**Selecting from crystals that contain oxygen by volume per atom**

For 12 crystals that contain oxygen, the question is which one has a volume per atom of 14.4 Å³, give or take 0.2 Å³. The volume per atom of each candidate is calculated in turn with LDA+U in the unnamed plane-wave code. Below, each candidate is shown with its mean atomic mass, which is available in advance.

```
candidate,structure,mean atomic mass (u)
ScTaVAlO8,I-4,36.0
NiO,R-3m,37.3
V2CoO4,spinel,32.1
Sr4TiSnO8,C2/m,46.1
Sr2SnO4,Cmce,51.1
KPb2BiO6,I-42m,75.8
SrCaHf2O6,P4/mmm,58.1
TaVAl2O8,I-4,34.5
SiGeN2O,P2_1,28.9
TiSiO4,Cmmm,23.3
SrTiO3,cubic perovskite,36.7
Sc2InCu3O6,C2/m,40.9
```

Among crystals that contain oxygen, a higher mean atomic mass has mostly gone with a larger volume per atom in earlier results, and the search uses this as a guide.

The first candidate is SrCaHf2O6, and its volume per atom comes out as 13.3 Å³. The result falls short of the target. Moving to a higher mean atomic mass, the next candidate is KPb2BiO6 (75.8 u), which gives 14.2 Å³. This crystal is the one that was looked for, found after two runs.